We now ask which of 12 crystals of space group I4/mmm has a mean nearest-neighbour distance of 2.4942 Å, within 0.0300 Å, calculating the mean nearest-neighbour distance for one candidate at a time with PBEsol in VASP 6.6.1.

The mean atomic mass of each candidate is known beforehand and is listed below.

```
candidate,mean atomic mass (u)
Ca2GeO4,31.0
Sr2Mg3As2O2,47.8
Ca3Cu2Cl2O4,34.7
Mg4CuSe5,55.6
Ni2Cu3,61.6
ScZn2,58.6
Sr2MnO4,42.0
BaMn2Sn2,96.9
Sr4HfTiNb2O12,47.7
Li3Ag,32.2
Mg2ZnP2,35.2
SrLi2Nb2S7,42.6
```

For crystals of space group I4/mmm, earlier results suggest that the mean atomic mass and the mean nearest-neighbour distance tend to rise together: a higher mean atomic mass mostly comes with a larger mean nearest-neighbour distance. This helps us choose among the candidates.

The search opens with Ca2GeO4, whose calculated mean nearest-neighbour distance is 1.9819 Å. To raise the result, a candidate with a higher mean atomic mass is selected: Ni2Cu3 (61.6 u), giving 2.4781 Å. That falls within the tolerance, so the search ends here with this crystal after two runs.